Which of 11 point defects in crystals that contain nitrogen has a substitution energy of -1.56 eV, within 0.20 eV? We calculate the substitution energy one candidate at a time with MACE-MPA-0 in MACE.

For each candidate, the table gives the change in volume per atom known from earlier calculations.

| candidate | crystal structure | defect | change in volume (%) |
|---|---|---|---|
| Zr2HfCN2 | P-3m1 | Si-doped, cell of 24 atoms | 3.81 |
| GaN | wurtzite | O-doped, cell of 36 atoms | 0.67 |
| ZrWN2 | P-6m2 | Mn-doped, cell of 32 atoms | -0.80 |
| Ge3Sn3N8 | P-6 | Bi-doped, cell of 28 atoms | 1.60 |
| HfTiBN | R3m | Pb-doped, cell of 28 atoms | 2.17 |
| HfCr3N4 | Pm-3m | Nb-doped, cell of 32 atoms | 0.57 |
| ScAl2In3N6 | P31m | Sn-doped, cell of 36 atoms | -0.44 |
| ZnSiN2 | Pna2_1 | Sn-doped, cell of 32 atoms | 3.77 |
| YAlIn2N4 | Pm | Cd-doped, cell of 32 atoms | -0.53 |
| Al3GaPN3 | P3m1 | In-doped, cell of 32 atoms | 1.62 |
| GaAl3N4 | Pm | O-doped, cell of 32 atoms | 0.73 |

Earlier results for point defects in crystals that contain nitrogen show that those with a larger change in volume per atom mostly have a higher substitution energy. We use this to guide the choice.

Cd-doped YAlIn2N4 comes first. Its substitution energy is 3.86 eV. The value lies above the target, so the next candidate has a smaller change in volume per atom: Mn-doped ZrWN2 at -0.80 %, giving -1.61 eV. That matches the target -1.56 eV within the tolerance, and the search stops at this crystal after two runs.